**Finding the biaxial strain in the (0001) plane that gives Ga2TeSe (R3m) a set minimum direct gap**

Target: a minimum direct gap of 1.034 eV for Ga2TeSe (R3m), within 0.020 eV. Calculations with r2SCAN+D3(BJ) in GPAW search over biaxial strain in the (0001) plane. Runs can be made at -2.25, -1.5, -0.75 and 0 % and at no other settings.

The search starts at −1.5 % and gets 1.212 eV. One run cannot tell which way lowers the value. A run at −2.25 % gives 1.390 eV.

On a straight line through the last two points, the target lies at about −0.75 %. A run at the nearest setting, −0.75 %, gives 1.046 eV. That is close enough to 1.034 eV, within tolerance, so no further run is made.